## Screening of crystals of space group Cmmm for a target maximum zone-centre phonon frequency without LO shift

It is to be found which of 14 crystals of space group Cmmm reaches a maximum zone-centre phonon frequency without LO shift of 1457.61 cm⁻¹ to within 40.00 cm⁻¹. For this, PET-MAD-S 1.6+D3(BJ) calculations in UPET are run on one candidate at a time. The following table gives the mean atomic mass, already known, for each candidate.

| candidate | mean atomic mass (u) |
|---|---|
| NbGaF8 | 31.46 |
| K2Ca2BrCl5 | 41.55 |
| Sc3GaN4 | 32.58 |
| HfSnO4 | 60.20 |
| ZnCdH2F2 | 36.30 |
| SrZnH2F2 | 32.17 |
| KAl2TlF8 | 37.45 |
| TaBiF8 | 54.19 |
| AuBiF4 | 80.32 |
| AuSbF4 | 65.79 |
| MgZnH2F2 | 21.62 |
| ZrTiO4 | 33.85 |
| Sc3InN4 | 38.21 |
| AuAsF4 | 57.98 |

Among crystals of space group Cmmm, a higher mean atomic mass has mostly been found together with a lower maximum zone-centre phonon frequency without LO shift in earlier results. The choice of the next candidate is guided by this.

1. A first calculation was made for HfSnO4, giving 786.00 cm⁻¹.
2. The value is too low. The search moves to a lower mean atomic mass. For NbGaF8, with 31.46 u, the result is 747.48 cm⁻¹.
3. With NbGaF8, the result moved in the wrong direction, contrary to the rule of thumb. The mean atomic mass alone is evidently not decisive, and the search was carried on. Since the result was too low, MgZnH2F2 was chosen next for its lower mean atomic mass of 21.62 u. A value of 1475.61 cm⁻¹ was obtained.

This is the crystal that was looked for, and no further candidates are examined. In total, three runs were required.